To find which of 13 crystals of space group P3m1 reaches a Debye temperature of 494 K within 10 K, calculations with PET-OMat-S in UPET 0.3.1 are made candidate by candidate. The following table gives the known mean atomic mass of each candidate.

| candidate | mean atomic mass (u) |
|---|---|
| AlGa3P2N2 | 41 |
| ScIn2N3 | 53 |
| Mg3Cd3TeS5 | 58 |
| TiAlCu | 46 |
| YSc3In4N8 | 50 |
| Zn2HgTe3 | 119 |
| AlIn5As3P3 | 77 |
| CdCuS2 | 60 |
| Al4Ga2SbAs5 | 62 |
| GaIn2AsN2 | 67 |
| MnCoNi2 | 58 |
| CuAuSn2 | 124 |
| Al6AsP5 | 33 |

Earlier results for crystals of space group P3m1 show that those with a higher mean atomic mass mostly have a lower Debye temperature, which guides the choice among these candidates.

The first candidate is Mg3Cd3TeS5, and its Debye temperature comes out as 239 K.

That is too low, so a crystal with a lower mean atomic mass comes next: Al6AsP5, whose mean atomic mass is 33 u. It gives 503 K.

Since this is within the tolerance of the target value, this crystal is the one that was looked for, found after two runs.